# Selection of a candidate from point defects in crystals that contain sulfur on the basis of change in volume per atom

The aim of this search is to identify, among 11 point defects in crystals that contain sulfur, one whose change in volume per atom equals 1.300 % to within 0.100 %. Each candidate was calculated individually with VASP at the PBE+D3(BJ) level.

The distance to the site's neighbours of each candidate, as known from earlier calculations, is listed in the table below.

```
candidate   crystal structure                      defect  mean distance to neighbours (Å)
W3MoSe5S3                P3m1  Bi-doped, cell of 36 atoms                            2.883
Sb4Se3S3               Pmc2_1  Te-doped, cell of 40 atoms                            3.084
ZrHfTeS3                 P3m1  Nb-doped, cell of 24 atoms                            2.509
HfSn3S8                  P2/m                    12.5% As                            2.785
TiSnSeS3                 P3m1  Ta-doped, cell of 24 atoms                            2.533
Ga3InS4                  P3m1  Sb-doped, cell of 32 atoms                            2.826
In2SeS                  P-6m2                      25% Sb                            2.922
TiPt2Se4S2               P3m1                    6.25% As                            2.500
TiSnSe2S2                P3m1  In-doped, cell of 24 atoms                            2.594
Mo2SeS3                Pmn2_1  As-doped, cell of 24 atoms                            2.534
Pt5Te2Se7S                 Cm                    14.3% Cl                            2.601
```

The choice of the next candidate draws on earlier results for point defects in crystals that contain sulfur, in which a larger distance to the site's neighbours was mostly accompanied by a larger change in volume per atom.

The first candidate is Ta-doped TiSnSeS3, for which the change in volume per atom comes out at 0.193 %. The result is under the target, so we moved to Pt5Te2Se7S with 14.3% Cl, a crystal with a larger distance to the site's neighbours (2.601 Å). Its value is 1.251 %. This crystal is therefore the one sought, and the search ends here.